To find which of 12 crystals that contain gallium reaches a band gap of 1.83 eV to within 0.07 eV, candidates were calculated in turn using MS2 as implemented in GPAW. The underlying structures are those obtained from an earlier relaxation with r2SCAN. The table below gives the known mean atomic mass of every candidate.

| candidate | mean atomic mass (u) |
|---|---|
| GaB2SbP2 (P3m1) | 45.84 |
| Ga4SbAs3 (P3m1) | 78.18 |
| Ga2InSbP2 (Imm2) | 73.00 |
| AlGa4AsP4 (Cm) | 50.47 |
| Al3GaIn2Sb6 (P3m1) | 92.57 |
| Ga2In2Sb3P (Amm2) | 95.67 |
| GaRh (CsCl type) | 86.32 |
| GaIn3Te4 (I422) | 115.57 |
| GaAgTeS (I2_12_12_1) | 84.31 |
| Ga3AsN2 (P3m1) | 52.02 |
| Sc2GaInS6 (R3) | 46.68 |
| Ga2InSbAs2 (Imm2) | 87.64 |

The choice was guided by earlier results for crystals that contain gallium, in which a higher mean atomic mass usually accompanied a smaller band gap.

The search begins with GaAgTeS, which gives 0.81 eV. Since the value falls short of the target, the next candidate is Ga3AsN2, whose mean atomic mass is lower at 52.02 u. Its result is 0.00 eV. The outcome for Ga3AsN2 runs counter to the expected trend, so the mean atomic mass cannot be the sole guide. Since the value falls short of the target, the next candidate is Sc2GaInS6, whose mean atomic mass is lower at 46.68 u. Its result is 1.98 eV. Since the value exceeds the target, the next candidate is AlGa4AsP4, whose mean atomic mass is higher at 50.47 u. Its result is 1.80 eV. Its result meets the target of 1.83 eV within the tolerance, which identifies it as the crystal sought.